Among 10 crystals that contain oxygen, we seek one whose density is 10.518 g/cm³, within 0.200 g/cm³. Calculations with MACE-MPA-0 in MACE check the candidates one at a time.

We already know the mean atomic mass of all candidates. Here it is.

| candidate | mean atomic mass (u) |
|---|---|
| GdScO3 (P3m1) | 50.0 |
| CsLaTa2O6 (Fm-3m) | 73.0 |
| ZrGeO4 (P-4m2) | 38.0 |
| Mg3Ge2O7 (Cmc2_1) | 27.5 |
| ZrHf2NbPb4O12 (I4/mmm) | 78.1 |
| VInO4 (I4_1/a) | 38.3 |
| ZnCu2O3 (Pmmn) | 40.1 |
| Hf2N2O (Cc) | 80.2 |
| ZrTi2Si3O12 (P1) | 25.7 |
| FeRuSb2O6 (C2/m) | 49.6 |

Among crystals that contain oxygen, a higher mean atomic mass mostly goes with a higher density, according to earlier results. The search uses this to pick the next candidate.

1. We start with ZrTi2Si3O12. The result is 2.551 g/cm³.
2. That falls short. Next is Hf2N2O, whose mean atomic mass is higher at 80.2 u. The calculation yields 10.577 g/cm³.

This is the crystal the search was looking for.